Which of 11 crystals that contain indium has a formation energy of -1.10 eV/atom, within 0.09 eV/atom? We calculate the formation energy one candidate at a time with SevenNet-0 in SevenNet. For every candidate, the mean atomic mass is known in advance. The table lists it.

```
candidate,structure,mean atomic mass (u)
AlIn2P3,Cm,58.26
Al2GaInSiO8,Cm,30.35
LaIn3,Cu3Au type,120.84
Zr3HfAlInN2,P3m1,77.75
Al3InSb2P2,R3m,62.65
AlGa3In2P6,P3m1,54.30
Sc2AlInO6,R3,32.77
AlGaIn2Sb4,P3m1,101.67
AlIn3Bi2P2,P1,106.42
InAu3Bi2,I4/mmm,187.28
Gd3InC,Pm-3m,119.72
```

Earlier results for crystals that contain indium show that those with a higher mean atomic mass mostly have a higher formation energy, and this guides the choice.

1. For Gd3InC, the first candidate, we get -0.52 eV/atom.
2. We are above the target and move to a lower mean atomic mass: Zr3HfAlInN2, at 77.75 u, yields -1.10 eV/atom.

The result identifies this crystal as the one sought, which completes the search.